Runs with PBE in VASP are used to find the pressure at which AlMoN2 (P-3m1) reaches a Fermi velocity of 6.37 ×10⁵ m/s. A deviation of up to 0.01 ×10⁵ m/s is accepted. The runs are limited to 0, 1.5, 3 and 6 GPa.

A run at 0 GPa comes first. It gives 6.34 ×10⁵ m/s.

The first run at an extreme setting gave a value that was too low. This leaves settings on one side only. We therefore try 1.5 GPa. The result is 6.37 ×10⁵ m/s.

This result meets the target. The search stops after two runs.